# Which of the crystals that contain iridium has the wanted density of states near the Fermi level?

We search 8 crystals that contain iridium for a crystal whose density of states near the Fermi level is 0.5 states/eV per atom to within 0.1 states/eV per atom. Each candidate is calculated separately with r2SCAN, using VASP.

For all candidates, the mean atomic mass is known in advance:

```
candidate         mean atomic mass (u)
Ir4W (I4/m)                      190.5
Ga4CoIr3 (Im-3m)                 114.3
IrAs (NiAs type)                 133.6
NiIrSi4 (R-3m)                    60.5
HfIr (P4/mmm)                    185.4
Pt6RhIr (P-6m2)                  183.2
Co3IrMo4 (Pmm2)                   94.1
Ti2PdIrSi4 (Pm)                   63.3
```

For crystals that contain iridium, earlier results suggest that the density of states near the Fermi level is mostly higher where the mean atomic mass is higher. We use this as a guide.

We start with Co3IrMo4, which gives 0.9 states/eV per atom. The value is too high. NiIrSi4, whose mean atomic mass is lower at 60.5 u, comes next and gives 0.2 states/eV per atom. We next take Ti2PdIrSi4, whose mean atomic mass of 63.3 u is closest to the linear estimate of 74.9 u from the last two results. It gives 0.5 states/eV per atom. This crystal meets the target within the tolerance, and no further candidates need to be checked.